# Screening films that contain fluorine for a chosen electron affinity

Runs with PBEsol in GPAW are used to find a crystal with an electron affinity of 2.537 eV, within 0.200 eV. There are 10 films that contain fluorine to choose from, and they are calculated one at a time.

The following table gives the mean nearest-neighbour distance of each candidate. The values come from earlier calculations.

```
candidate       crystal structure    film  mean nearest-neighbour distance (Å)
CdCoF4(010)                  Cmmm   6.9 Å                                2.067
BaClF(100)                 P4/nmm  10.9 Å                                2.748
BaCdAsF(100)               P4/nmm   8.8 Å                                2.602
AgF(001)                rock salt   9.8 Å                                2.305
CsBrF(110)                 I4/mmm   9.1 Å                                2.571
KAsF6(11-20)                  R-3   7.4 Å                                1.889
CsF(110)                rock salt   8.5 Å                                2.804
TiTl2F6(11-20)              P-3m1   8.8 Å                                2.060
NaAsF6(001)                 Fm-3m   8.1 Å                                1.823
NaTlGeF6(110)               F-43m  11.7 Å                                1.969
```

Among films that contain fluorine, a larger mean nearest-neighbour distance mostly goes with a smaller electron affinity. The search uses this to pick candidates.

The first candidate is CsF(110). Its electron affinity comes out as 0.761 eV.

This result is too low. A crystal with a smaller mean nearest-neighbour distance is therefore next. This is CsBrF(110), with a mean nearest-neighbour distance of 2.571 Å. It gives 3.046 eV.

By a straight line through the last two points, the target lies near a mean nearest-neighbour distance of 2.623 Å. Of the candidates left, BaCdAsF(100) is closest, with 2.602 Å. It yields 2.599 eV.

The target of 2.537 eV is reached within the tolerance. This crystal is the answer, found after three runs.